Which of 13 crystals of three elements has a density of 1.979 g/cm³, within 0.300 g/cm³? The density is calculated with PET-OMAD-S in UPET, one candidate at a time. The table lists the mean atomic mass of each candidate, which is already known.

<table>
<tr><th>candidate</th><th>mean atomic mass (u)</th></tr>
<tr><td>YTlS2 (R-3m)</td><td>89.35</td></tr>
<tr><td>Ta5Sb3As (Cm)</td><td>149.44</td></tr>
<tr><td>CaMg10Cd (P6/mmm)</td><td>32.96</td></tr>
<tr><td>Cu2SnS3 (Imm2)</td><td>57.00</td></tr>
<tr><td>GaIn2Sb3 (Cc)</td><td>110.77</td></tr>
<tr><td>Ti2PtW (P4/mmm)</td><td>118.66</td></tr>
<tr><td>GaInP2 (R-3m)</td><td>61.62</td></tr>
<tr><td>AuSbS2 (R-3m)</td><td>95.71</td></tr>
<tr><td>Ti3TaSi8 (Pmm2)</td><td>45.77</td></tr>
<tr><td>NbAg2Rh (P4/mmm)</td><td>102.89</td></tr>
<tr><td>CsPbCl3 (cubic perovskite)</td><td>89.29</td></tr>
<tr><td>Pb6Se5S (Cm)</td><td>139.18</td></tr>
<tr><td>Ti2SiGe (C2/m)</td><td>49.11</td></tr>
</table>

In earlier results for crystals of three elements, crystals with a higher mean atomic mass mostly show a higher density, and the candidates are chosen accordingly.

1. For the first candidate, Ta5Sb3As, the result is 12.486 g/cm³.
2. Since the result is too high, CaMg10Cd is chosen for its lower mean atomic mass (32.96 u). It gives 2.153 g/cm³.

Here the result falls within the tolerance, identifying this crystal as the one looked for.